This section records a search among 12 crystals of space group Cmcm for one with a formation energy of -0.7046 eV/atom, within 0.1000 eV/atom. Each candidate was calculated in turn with PBEsol in SIESTA.

The known mean atomic mass of the candidates is as follows.

```
candidate  mean atomic mass (u)
RbClO4                     30.8
K4P3                       35.6
K4As3                      54.5
MgHf2O5                    57.7
YMn2GeC                    56.7
Li2La2Ge3                  72.8
CdSn2O5                    53.7
K4Sb3                      74.5
LiTaO3                     47.2
AgAuO2                     84.2
TaSbSe5                    99.7
MgAg                       66.1
```

For crystals of space group Cmcm, earlier results indicate that a higher mean atomic mass mostly goes with a higher formation energy, and I chose the candidates with this in mind.

The first candidate is TaSbSe5, and its formation energy comes out as 0.0734 eV/atom.

That is too high, so I turned next to a crystal with a lower mean atomic mass: AgAuO2, whose mean atomic mass is 84.2 u. It gives 0.0295 eV/atom.

The result lies above the target, so the next candidate was Li2La2Ge3, with a lower mean atomic mass of 72.8 u. Its result is -0.7588 eV/atom.

This crystal is the one I was looking for.